Biaxial strain in the (10-10) plane as a means of setting the in-plane stress of BiFeO3 (R3c)

For BiFeO3 (R3c), the question is which biaxial strain in the (10-10) plane brings the in-plane stress to -2.97 GPa, within 0.30 GPa. This is answered by calculations with PBEsol in the unnamed plane-wave code. Runs are limited to -2, -1, +1 and +2 %, and no intermediate settings are available.

Starting at +2 %, we obtain 2.32 GPa. Physically, more stretching needs more tensile stress. As the value so far is too high, the next run was made with -1 %, which yields -1.33 GPa. A straight line through the last two runs reaches the target at about -2.3 %. The nearest available setting is -2 %, which gives -2.77 GPa. The target value is thus reached within the tolerance, and the search ends at this point.

The table below gives the complete set of runs described here, in chronological order.

```json
[
  {"strain (%)": 2, "in-plane stress (GPa)": 2.32},
  {"strain (%)": -1, "in-plane stress (GPa)": -1.33},
  {"strain (%)": -2, "in-plane stress (GPa)": -2.77}
]
```